Finding the biaxial strain in the (10-10) plane that gives YSc4N5 (R-3m) the wanted volume per atom

At which biaxial strain in the (10-10) plane does YSc4N5 (R-3m) have a volume per atom of 11.89 Å³? We accept a deviation of 0.03 Å³. The calculations use PBEsol in Quantum ESPRESSO. The available settings are -1.6, -0.8, 0, +0.8 and +1.6 %. No other values can be used.

At 0 %, the first run gives 11.75 Å³. The value so far is too low. Since stretching a crystal usually gives it more volume, we move to +0.8 %. It gives 11.89 Å³. We are close enough to 11.89 Å³ now, so we stop. In total we made two runs.